Search for a given surface energy among films with (11-20) faces

The question was which of 13 films with (11-20) faces had a surface energy of 1.545 J/m², within 0.070 J/m². The surface energy was calculated for one candidate at a time with PBE in VASP.

The mean nearest-neighbour distance of each candidate, known from earlier calculations, was as follows.

```
candidate         crystal structure   film  mean nearest-neighbour distance (Å)
ZrHfC2(11-20)                  R-3m  9.9 Å                                 2.23
BaCO3(11-20)                    R3m  5.4 Å                                 1.58
GaInSb2(11-20)                  R3m  6.8 Å                                 2.74
In2CS(11-20)                    R3m  5.8 Å                                 2.26
FeCoNi(11-20)                  P3m1  4.0 Å                                 2.36
MoN(11-20)                  WC type  4.3 Å                                 2.09
LiCoO2(11-20)                  R-3m  7.1 Å                                 1.92
NaCoO2(11-20)                  R-3m  8.8 Å                                 2.00
In3SbP2(11-20)                 P3m1  4.4 Å                                 2.57
Ga3In2As5(11-20)                R3m  8.4 Å                                 2.51
MgPtO2(11-20)                  R-3m  8.9 Å                                 1.96
ZnInNiSb(11-20)                P3m1  8.5 Å                                 2.55
RbLaO2(11-20)                  R-3m  7.5 Å                                 2.41
```

For films with (11-20) faces, earlier results indicated that the surface energy was mostly lower where the mean nearest-neighbour distance was larger. This rule guided the search. First, In2CS(11-20) was taken, giving a surface energy of 0.797 J/m². Too low. The search moved to a smaller mean nearest-neighbour distance and chose NaCoO2(11-20), at 2.00 Å, which gave 1.543 J/m². This crystal matched the target of 1.545 J/m², and the search was ended after two runs.